# Screening films with (10-10) faces for a target surface energy

We are looking for a crystal among 14 films with (10-10) faces whose surface energy is 0.5 J/m², to within 0.1 J/m². Each candidate is calculated with PBEsol in GPAW 26.7.0, one after the other. Previous calculations supply the mean nearest-neighbour distance of each candidate. They are summarised in the following table.

| candidate | crystal structure | film | mean nearest-neighbour distance (Å) |
|---|---|---|---|
| Ta2NbC3(10-10) | P-3m1 | 5.4 Å | 2.0396 |
| CsICl2(10-10) | R-3m | 5.4 Å | 2.7768 |
| CdS(10-10) | wurtzite | 3.6 Å | 2.4359 |
| CsTaTe3(10-10) | P6_3/mmc | 20.7 Å | 2.9881 |
| Ta2NbN3(10-10) | P-62m | 13.5 Å | 2.0454 |
| KAgBr2(10-10) | P-3m1 | 3.7 Å | 2.8563 |
| YAgSi(10-10) | P-62m | 6.0 Å | 2.7147 |
| ScTe(10-10) | NiAs type | 7.0 Å | 2.8522 |
| CuPt(10-10) | R-3m | 5.4 Å | 2.5582 |
| AuPt(10-10) | R-3m | 6.5 Å | 2.7252 |
| HfAl2(10-10) | P6_3/mmc | 13.5 Å | 2.7165 |
| BN(10-10) | wurtzite | 11.0 Å | 1.5087 |
| ZnCu(10-10) | R-3m | 3.8 Å | 2.4820 |
| V2C(10-10) | CdI2 type | 7.5 Å | 1.9805 |

Earlier results for films with (10-10) faces show that those with a larger mean nearest-neighbour distance mostly have a lower surface energy. We use this to guide the choice of candidates. For the first candidate, HfAl2(10-10), the result is 1.9 J/m². Too high. We therefore moved to a larger mean nearest-neighbour distance and took CsTaTe3(10-10), with 2.9881 Å. It yields 0.1 J/m². A straight line through the last two results puts the target at a mean nearest-neighbour distance of about 2.9277 Å. Of the remaining candidates, KAgBr2(10-10) (2.8563 Å) comes nearest, and it gives 0.1 J/m². Too low. We therefore moved to a smaller mean nearest-neighbour distance and took AuPt(10-10), with 2.7252 Å. It yields 1.6 J/m². The last two results define a straight line that reaches the target at a mean nearest-neighbour distance of about 2.8213 Å. Among those left, ScTe(10-10) is closest (2.8522 Å), and its result is 0.7 J/m². After five runs, we stop here without a suitable crystal. To meet the target of 0.5 J/m², the mean nearest-neighbour distance should lie between 2.8522 Å and 2.8563 Å, as both our results and the search rule indicate. No remaining candidate has mean nearest-neighbour distance in that interval. The closest we came was ScTe(10-10), with 0.7 J/m².